For 14 crystals that contain gold, the formation energy is computed one by one with HSE06 using VASP 6.6.1, until a value of -0.8502 eV/atom within 0.0500 eV/atom is found. The mean nearest-neighbour distance of each candidate is known from earlier calculations and is listed in the following table.

```
candidate           mean nearest-neighbour distance (Å)
NbAu3Te3Se (R3m)                                  2.610
AlAuS2 (R-3m)                                     2.327
GaAuTe2 (I-42d)                                   2.669
ScAuSe2 (R-3m)                                    2.484
CuAu (CsCl type)                                  2.677
AlGaAu2S4 (I-4)                                   2.332
GaAuS2 (I-42d)                                    2.348
Au2HgSiSe4 (I-42m)                                2.427
AuSn (CsCl type)                                  3.050
AuSn (NiAs type)                                  2.836
GaAuHg2Te4 (I-4)                                  2.715
ScAuS2 (R-3m)                                     2.365
ScAuTe2 (R-3m)                                    2.659
ScAuO2 (R-3m)                                     2.061
```

For crystals that contain gold, a higher formation energy has mostly been found together with a larger mean nearest-neighbour distance in earlier results, and candidates are chosen on this basis.

For Au2HgSiSe4, the first candidate, a formation energy of -0.2032 eV/atom is calculated. Since the result is too high, a smaller mean nearest-neighbour distance is required. The candidate ScAuO2 (2.061 Å) gives -2.3631 eV/atom. A straight line through the last two results puts the target at a mean nearest-neighbour distance of about 2.317 Å. Of the remaining candidates, AlAuS2 comes nearest (2.327 Å) and gives -0.8273 eV/atom. This is the crystal that was sought, and the search ends after three runs.